### Which of the crystals of space group Cm has the wanted minimum direct gap

Calculations in GPAW 26.7.0 with PBE give the minimum direct gap of one candidate at a time. The search covers 13 crystals of space group Cm. The target is 1.139 eV, within 0.100 eV. The structures were relaxed beforehand with PBEsol, a different method. For every candidate, the mean atomic mass is known in advance:

\begin{tabular}{lr}
\hline
candidate & mean atomic mass (u) \\
\hline
Cd2TeSe & 108 \\
Ga5As3P2 & 64 \\
Ga5InAs2P4 & 61 \\
ScGa2In3N6 & 51 \\
ScAl3N4 & 23 \\
Al2GaInO6 & 33 \\
TaVO5 & 45 \\
AlGaB2N4 & 22 \\
K4AgAuSbAs & 82 \\
Al2GaN3 & 28 \\
YSc2In3N6 & 51 \\
Zn4Hg4Se3S5 & 91 \\
HgPb5Te5S & 159 \\
\hline
\end{tabular}

A rule from earlier results applies to crystals of space group Cm. Those with a higher mean atomic mass mostly have a smaller minimum direct gap. So the mean atomic mass guides the choice.

Candidate one is TaVO5. Its calculated minimum direct gap is 1.790 eV.

The value is above the target. Next is Ga5As3P2, with a higher mean atomic mass of 64 u. It gives 1.048 eV.

The result matches 1.139 eV within the tolerance. The search among the crystals stops here.